Runs with SevenNet-0 in SevenNet 0.13.0 are used to find a crystal with a density of 9.2 g/cm³, within 0.5 g/cm³. There are 11 crystals of space group P2/m to choose from, and they are calculated one at a time.

Each candidate appears below with its known mean atomic mass.

```
candidate   mean atomic mass (u)
W3Mo                      161.87
Li2ScVO4                   21.72
NiCuSe2S2                  57.38
HfTiTaNbN4                 69.53
Nb2Mo2CN3                  53.97
MgZnB4C4                   18.10
NaLiIr2O4                  59.80
FeCo3Ni4                   58.43
ZrTaW2                    159.96
TiTa7                     164.31
Co4PdPt2Ir                115.57
```

Among crystals of space group P2/m, a higher mean atomic mass mostly goes with a higher density. The search uses this to pick candidates.

The first candidate is W3Mo. Its density comes out as 16.6 g/cm³.

The target is lower than this. A lower mean atomic mass is needed. NaLiIr2O4, with 59.80 u, yields 9.1 g/cm³.

The tolerance is met. The search ends after two runs.